In this part we want to find which of 11 crystals that contain titanium has a formation energy of −2.404 eV/atom, within 0.100 eV/atom. The formation energy is calculated for one candidate at a time with PBEsol in VASP.

To guide the search, the table shows the known mean atomic mass of each candidate.

| candidate | structure | mean atomic mass (u) |
|---|---|---|
| TiNbMo2 | Cmmm | 83 |
| TiNiGe2 | Pmn2_1 | 63 |
| TiSi5N8 | I-4 | 21 |
| TiTaWC3 | I4mm | 75 |
| TiSi3O8 | C2 | 22 |
| Sr2HfTiO6 | C2/m | 50 |
| TiWCN | P4/mmm | 64 |
| TiV3O8 | C222 | 27 |
| ZrTi2GeO8 | Cm | 32 |
| ZrTi2MoSi4 | Pmmm | 49 |
| LaTiSnO6 | I-4 | 45 |

Our choice was guided by earlier results for crystals that contain titanium, where those with a higher mean atomic mass mostly also have a higher formation energy.

The first candidate is TiV3O8, and its formation energy comes out as −2.592 eV/atom. The result is too low. ZrTi2GeO8, with a mean atomic mass of 32 u, is a candidate with a higher mean atomic mass, and it gives −2.862 eV/atom. The result for ZrTi2GeO8 is further from the target than before, which the rule of thumb did not predict. The mean atomic mass is only part of the story, and the search goes on. To bring the value up, I picked LaTiSnO6, with a higher mean atomic mass (45 u), and got −2.461 eV/atom. This crystal fits the target of −2.404 eV/atom, and the search ends after three runs.